Calculations with PBE, run in VASP 6.6.1, are used to find the biaxial strain in the (10-10) plane at which AlGaO3 (R32) has a volume per atom of 9.41 Å³ to within 0.02 Å³. The choice of setting is confined to -3.6, -2.4, -1.2 and 0 %.

At −2.4 %, the first result is 9.14 Å³.

With the result too low and given that stretching a crystal usually gives it more volume, the search moves to 0 %: 9.42 Å³.

That meets the target of 9.41 Å³ within the tolerance, and the search stops after two runs.

Between the runs, exactly 9.41 Å³ corresponds to about −0.09 % by interpolation.